# Solving for the share of Hf replaced by V at which Hf3NbO8 (C222) reaches a target formation energy

The target is a formation energy of −2.712 eV/atom for Hf3NbO8 (C222), within 0.040 eV/atom. The setting to vary is the share of Hf replaced by V. Each run uses PBEsol in GPAW. The search is limited to the settings 0, 33.3, 66.7 and 100 %.

A run at 0 % comes first. It returns −3.228 eV/atom. An extreme setting was tried first. The value there is too low. Only one direction is left open. Setting 66.7 % is run next. It yields −2.696 eV/atom. This is close enough. The search is complete after two runs. For exactly −2.712 eV/atom, interpolation gives a setting of about 64.7 %.